Volume per atom of Sc2ZnSiO6 (I4/m) as a function of pressure

Calculations with LDA in the unnamed plane-wave code are used to locate the pressure at which the volume per atom of Sc2ZnSiO6 (I4/m) equals 9.00 Å³ to within 0.02 Å³. Runs are available only at 0, 2, 4 and 8 GPa.

The first run, at 0 GPa, gives 9.34 Å³. The last result is too high. Given that pressure lowers the volume per atom, the search continues with 2 GPa. The result there is 9.25 Å³. The last two results, joined by a straight line, point to about 7.6 GPa. We run the nearest available setting, 8 GPa, and obtain 9.01 Å³. The value falls inside the tolerance, and the search ends here.